Which biaxial strain in the (001) plane gives CdSnSb2 (I-42d) an in-plane stress of 0.82 GPa, to within 0.08 GPa? This is determined by calculations with r2SCAN in VASP 6.6.1. Calculations are limited to -1.5, -0.75, +0.75 and +1.5 %.

The first run, at −0.75 %, gives −0.41 GPa. The search moves to +1.5 %, because the value is too low and more stretching needs more tensile stress. At +1.5 % the result is 0.80 GPa. This is within the tolerance, and the search ends after two runs.